# Candidates for a target effective electron mass among crystals of space group P-3m1

Among 10 crystals of space group P-3m1, one with an effective electron mass of 0.848 mₑ, within 0.020 mₑ, is sought. Calculations use r2SCAN in VASP 6.6.1, one candidate per run.

For each candidate, band gap is already available from earlier calculations:

```json
[
  {"candidate": "Zr2SN2", "band gap (eV)": 0.9},
  {"candidate": "BaSr2Zr3O9", "band gap (eV)": 3.8},
  {"candidate": "LaLuSc2O6", "band gap (eV)": 3.5},
  {"candidate": "MnCdS2", "band gap (eV)": 1.1},
  {"candidate": "Ba2Ti3PbO9", "band gap (eV)": 2.2},
  {"candidate": "Cd2PbS3", "band gap (eV)": 0.9},
  {"candidate": "LaBiO3", "band gap (eV)": 2.8},
  {"candidate": "RbAgCl2", "band gap (eV)": 3.1},
  {"candidate": "CsMo2BiO8", "band gap (eV)": 3.9},
  {"candidate": "LaSc2AlO6", "band gap (eV)": 3.5}
]
```

Among crystals of space group P-3m1, band gap and effective electron mass mostly rise together in earlier results: a larger band gap goes with a larger effective electron mass. The search uses this.

CsMo2BiO8 is calculated first. Its effective electron mass is 1.562 mₑ. Since the value exceeds the target, MnCdS2 is chosen next for its smaller band gap of 1.1 eV. Result: 0.709 mₑ. Since the value falls short of the target, Ba2Ti3PbO9 is chosen next for its larger band gap of 2.2 eV. Result: 0.666 mₑ. Against the rule of thumb, Ba2Ti3PbO9 moved the result away from the target. The band gap does not determine the outcome alone. The search goes on. To raise the value, a crystal with a larger band gap is taken: LaBiO3, at 2.8 eV. Its result is 0.856 mₑ. The target of 0.848 mₑ is met by this crystal, and the search stops here.